At which pressure does the elastic constant C12 of NaCNO (R3m) reach 29.9 GPa, within 2.0 GPa? This was determined by PBEsol calculations in VASP. Results can be obtained at 0, 2, 4 and 8 GPa, but not at intermediate or further settings.

At 0 GPa, the initial calculation yields 12.5 GPa. With the first run at the outermost setting and its value too low, only settings on the opposite side are left to consider. The next run, at 2 GPa, gives 21.4 GPa. A linear estimate from the last two results places the target near 3.9 GPa, so the next run is made at 4 GPa, yielding 30.2 GPa. The result is within the tolerance, so no further runs are needed. The search required three runs in total.